The question for La2Ti3ZnO10 (I-4m2) is this: at which biaxial strain in the (110) plane does its band gap come to 2.034 eV, within 0.004 eV? Calculations with PBE in VASP 6.6.1 will tell us. In answering this, we are restricted to the settings at which a run can be made, namely -0.8, 0, +0.8 and +1.6 %.

Starting at 0 %, we obtain 2.106 eV. That lies above the target. With only one run we do not yet know which way to move, so we add a run at +0.8 %, which yields 2.078 eV. If we draw a straight line through the last two results, it meets the target at roughly +2.06 %. We therefore run at +1.6 %, the closest setting available, and obtain 2.033 eV. Since this is within the tolerance of the target, the search ends at this point.